The aim is to find the share of Be replaced by Al at which BeNi (CsCl type) has a density of 6.218 g/cm³, within 0.050 g/cm³. Method: PBE in VASP. Runs are possible only at the following settings: 0, 33.3, 66.7 and 100 %.

A run at 100 % yields 5.877 g/cm³. Starting at the extreme setting left a value that is too low. Every remaining setting lies on one side. The next run uses 66.7 % and gives 5.922 g/cm³. Right direction, too short a step. The next run goes on to 0 % and gives 6.316 g/cm³. With the target between 0 % and 66.7 %, 33.3 % is tried next. It gives 6.055 g/cm³. The search ends without a match. The target of 6.218 g/cm³ falls between the results for 0 % and 33.3 %, which are adjacent settings, and both miss the tolerance. 0 % comes closest at 6.316 g/cm³. Linear interpolation puts the target near 13 %.